**Finding a crystal with a set band gap among crystals of space group P3m1 that contain sulfur**

In this section I try to find which of 16 crystals of space group P3m1 that contain sulfur has a band gap of 0.80 eV to within 0.04 eV, calculating the band gap of one candidate after another with LDA in SIESTA 5.4.2.

The following table summarises the volume per atom of each candidate as known from earlier calculations.

| candidate | volume per atom (Å³) |
|---|---|
| NbMoSeS3 | 18.215 |
| WMoTe2SeS | 20.906 |
| AlSiPS | 20.538 |
| Cd3SeS2 | 24.704 |
| W2SnS6 | 18.266 |
| Pt4Te5SeS2 | 22.067 |
| Al2CuGeS5 | 16.756 |
| Mg2Cd4SeS5 | 24.068 |
| VSnSe2S2 | 20.545 |
| NbReTeS3 | 18.585 |
| ZrHfSe2S2 | 22.169 |
| MgZnHgS3 | 21.954 |
| NbWTe2S2 | 21.049 |
| Zn5Hg3SeS7 | 21.450 |
| Hf2SeS3 | 21.237 |
| WMoSe3S | 18.934 |

Previous results for crystals of space group P3m1 that contain sulfur reveal a tendency for a larger volume per atom to accompany a larger band gap, and the candidates were chosen with this in mind.

1. The search begins with NbWTe2S2, for which the calculation gives 0.00 eV.
2. As this is too low, a crystal with a larger volume per atom was needed, so Cd3SeS2 (volume per atom of 24.704 Å³) came next and gave 0.79 eV.

Since this result lies within the tolerance, this crystal is the one being looked for, and the search was complete after two runs.